The question is at what share of Co replaced by Pt the lattice parameter a of Co (fcc) equals 3.92 Å, give or take 0.01 Å. Each run is an MEAM calculation in LAMMPS. Only a fixed set of settings can be run here: 0, 12.5, 50, 87.5 and 100 %.

The search begins at 0 %, with a result of 3.54 Å. Too low on the first run, at the edge of the range. Only one direction is left to search. With 12.5 %, the result is 3.64 Å. A linear estimate from the last two points puts the target near 47 %. We run the closest available setting, 50 %, and get 3.78 Å. Drawing a straight line through the last two results gives roughly 88 %. The nearest setting we can use is 87.5 %, and it gives 3.89 Å. The linear estimate from the last two runs is about 98 %. The closest available setting is 100 %, and it gives 3.92 Å. That matches 3.92 Å within the tolerance, so no more runs are needed.